# Finding the pressure that gives SrHfO3 (cubic perovskite) the wanted band gap

The question is at which pressure the band gap of SrHfO3 (cubic perovskite) comes to 3.822 eV, within 0.004 eV. It is settled by PBE calculations run in VASP. We can run at 0, 2, 4 and 8 GPa, nothing in between.

Run one is at 0 GPa and gives 3.739 eV. 4 GPa comes next, because the first run, made at an extreme setting, gave too low a value and left settings on one side only. Result: 3.784 eV.

A linear estimate from the last two runs points to about 7.4 GPa. The closest available setting, 8 GPa, gives 3.823 eV. Target reached within the tolerance after three runs, so no further runs are needed.